Calculations with PET-OMAD-S+D3(BJ) in UPET are used to find the biaxial strain in the (110) plane at which KNbO3 (P4mm) attains a volume per atom of 12.723 Å³, to within 0.020 Å³. Runs can be carried out at -1, 0, +1 and +2 %, and at no other setting.

The opening run is made at -1 % and gives 12.392 Å³. Physical reasoning fixes the next step. The present value is too low, and stretching a crystal usually gives it more volume, so the search continues with 0 %, giving 12.552 Å³.

By a linear estimate through the last two points, the target lies at about +1.1 %. The next run therefore uses +1 % and gives 12.719 Å³. After three runs, the search ends at +1 %, where the value of 12.719 Å³ meets the target.